For Mo (bcc), we search for the share of Mo replaced by W that brings the mean nearest-neighbour distance to 2.716 Å within 0.001 Å. Each run is a PET-OMAD-S calculation in UPET. For this question the available settings are 0, 25, 50, 75 and 100 %. Intermediate values cannot be run.

Our starting point is 75 %, which gives 2.727 Å.

The result lies above the target, but a single run says nothing about the direction. A second run at 100 % gives 2.732 Å.

Following a straight line through the last two runs leads to roughly 20 %. The closest available setting, 25 %, yields 2.716 Å.

This is within the tolerance, so the search ends here.